## Finding the biaxial strain in the (001) plane that gives TaWC2 (Pmm2) the mean nearest-neighbour distance we want

The question here is at which biaxial strain in the (001) plane the mean nearest-neighbour distance of TaWC2 (Pmm2) reaches 2.193 Å, within 0.002 Å. We'll answer it with PET-OMAD-S calculations in UPET. The runs are limited to -1, 0, +1 and +2 %, with nothing in between.

Our first run is at 0 %, and it comes out at 2.204 Å. So far the result is too high. The physics helps here: stretching a crystal usually moves its atoms apart. Following that, we pick −1 %, which comes out at 2.192 Å. That lands inside the tolerance around the target of 2.193 Å, so we stop.